# Search over biaxial strain in the (0001) plane for a target density in ZnS (wurtzite)

Using GPAW 26.7.0 with r2SCAN, we locate the biaxial strain in the (0001) plane at which ZnS (wurtzite) reaches a density of 4.226 g/cm³ to within 0.009 g/cm³. The available settings are limited to -1, 0, +1 and +2 %.

At +2 %, the first calculation yields 4.049 g/cm³. We know that stretching a crystal usually lowers its density. As the present value is too low, the search continues with 0 % and obtains 4.164 g/cm³.

A linear estimate from the last two runs places the target near -1.1 %. We run the closest available setting, -1 %, and obtain 4.224 g/cm³. The search ends at -1 %, which gives 4.224 g/cm³ and thus meets the target.

The table that follows gives each run described above, in chronological order.

| strain (%) | density (g/cm³) |
|---|---|
| 2 | 4.049 |
| 0 | 4.164 |
| -1 | 4.224 |